At which biaxial strain in the (001) plane does the volume per atom of FeNi (P4/mmm) come to 11.25 Å³, within 0.01 Å³? Calculations with r2SCAN in VASP 6.6.1 answer the question. Runs exist only at the following settings: -1, -0.5, 0, +0.5 and +1 %.

Starting at 0 %, the calculation gives 11.15 Å³. Because the value is too low and stretching a crystal usually gives it more volume, the search chooses +1 % next. That run returns 11.25 Å³. The target, 11.25 Å³, is reached within the tolerance, and the search stops.